The task: find the biaxial strain in the (001) plane at which KTaO3 (cubic perovskite) has a mean nearest-neighbour distance of 2.099 Å, give or take 0.003 Å. Each trial is a PET-OMAD-S calculation run in UPET. Keep in mind that results can be obtained for -3.6, -2.4, -1.2 and 0 % only, so those are the settings we can check.

We start at 0 %. The result is 2.158 Å.

The value so far is too high. Since stretching a crystal usually moves its atoms apart, the next setting should be −1.2 %. It gives 2.138 Å.

Drawing a straight line through the last two points, we expect the target near −3.5 %. We run the closest setting, −3.6 %, and get 2.100 Å.

We are within the tolerance now, and the search stops.